Among 14 crystals that contain tin, one with a band gap of 2.38 eV is sought, within 0.10 eV. The candidates are calculated one by one with PBEsol in the unnamed plane-wave code. For reference, the table gives the mean nearest-neighbour distance of all candidates. The numbers are from earlier calculations.

<table>
<tr><th>candidate</th><th>mean nearest-neighbour distance (Å)</th></tr>
<tr><td>SiSn6O8 (F-43m)</td><td>1.945</td></tr>
<tr><td>Sn2P2IBr (Cm)</td><td>2.663</td></tr>
<tr><td>InCuAuSn (P3m1)</td><td>2.667</td></tr>
<tr><td>ZrHfSn2O6 (R3m)</td><td>2.060</td></tr>
<tr><td>Ca2TiSnO6 (P4/mmm)</td><td>2.092</td></tr>
<tr><td>Si8Ge3Sn (P1)</td><td>2.377</td></tr>
<tr><td>Al3Sn (I4/mmm)</td><td>2.982</td></tr>
<tr><td>SnO2 (Pbcn)</td><td>2.041</td></tr>
<tr><td>PtSn4 (Ccce)</td><td>2.787</td></tr>
<tr><td>Ni3Sn (Pmmn)</td><td>2.524</td></tr>
<tr><td>V3Mn3Sn2 (Pm)</td><td>2.418</td></tr>
<tr><td>LiGaSnS4 (I-4)</td><td>2.322</td></tr>
<tr><td>PtSnS4 (Imma)</td><td>2.412</td></tr>
<tr><td>ZrSiGeSnO8 (P-1)</td><td>1.858</td></tr>
</table>

For crystals that contain tin, earlier data link mean nearest-neighbour distance and band gap in opposite directions. A larger mean nearest-neighbour distance mostly comes with a smaller band gap. The search follows this link.

First, SiSn6O8 is calculated. It gives 1.31 eV. This lies below the target. Next is ZrSiGeSnO8, whose mean nearest-neighbour distance is smaller, at 1.858 Å. Its result is 2.38 eV. The result is within the tolerance of the target. This crystal is the answer, found after two runs.